The aim was to find the pressure at which the mean nearest-neighbour distance of InAu4Sb (F-43m) reached 2.921 Å within 0.003 Å. This was determined from PBEsol calculations in GPAW. The grid of settings comprised 0, 2, 4, 6 and 8 GPa only.

A first calculation was made at 0 GPa and gave 2.935 Å. The result was too high. It is known that pressure usually brings the atoms closer together. The search therefore moved to 2 GPa, and this run gave 2.920 Å. The value was within the tolerance, and the search was complete after two runs.